Candidates come from a set of 11 crystals that contain magnesium, and MACE-MPA-0+D3(BJ) calculations in MACE give the formation energy of each in turn until one reaches −2.538 eV/atom, within 0.050 eV/atom. For each candidate, earlier calculations supply the mean nearest-neighbour distance, shown in the table that follows.

```json
[
  {"candidate": "MgZn2O3", "structure": "P6_3mc", "mean nearest-neighbour distance (Å)": 1.982},
  {"candidate": "Mg3Bi2", "structure": "P-3m1", "mean nearest-neighbour distance (Å)": 2.956},
  {"candidate": "MgSnO3", "structure": "P4mm", "mean nearest-neighbour distance (Å)": 2.009},
  {"candidate": "MgSc2SiO6", "structure": "P-6m2", "mean nearest-neighbour distance (Å)": 1.876},
  {"candidate": "Mg4ZrTiO8", "structure": "C2/m", "mean nearest-neighbour distance (Å)": 1.997},
  {"candidate": "MgZn3O4", "structure": "R-3m", "mean nearest-neighbour distance (Å)": 2.134},
  {"candidate": "MgScGaO4", "structure": "R3m", "mean nearest-neighbour distance (Å)": 1.979},
  {"candidate": "MgZn2GaInO6", "structure": "Pm", "mean nearest-neighbour distance (Å)": 1.979},
  {"candidate": "Mg3ZnO4", "structure": "R3m", "mean nearest-neighbour distance (Å)": 2.111},
  {"candidate": "Mg3Zn2O5", "structure": "R-3m", "mean nearest-neighbour distance (Å)": 2.117},
  {"candidate": "Mg2Zn3CdO6", "structure": "Cm", "mean nearest-neighbour distance (Å)": 1.995}
]
```

For crystals that contain magnesium, earlier results indicate that the mean nearest-neighbour distance and the formation energy mostly rise together. The search therefore picks candidates by their mean nearest-neighbour distance.

The first candidate is MgScGaO4, with a formation energy of −2.910 eV/atom. Too low, so we turn to Mg3Zn2O5, whose mean nearest-neighbour distance of 2.117 Å is larger. It gives −2.374 eV/atom. We next calculate Mg3ZnO4, whose mean nearest-neighbour distance of 2.111 Å lies nearest to the estimate of about 2.075 Å from a straight line through the last two results. It gives −2.536 eV/atom. This crystal matches the target of −2.538 eV/atom, so no further candidate is needed.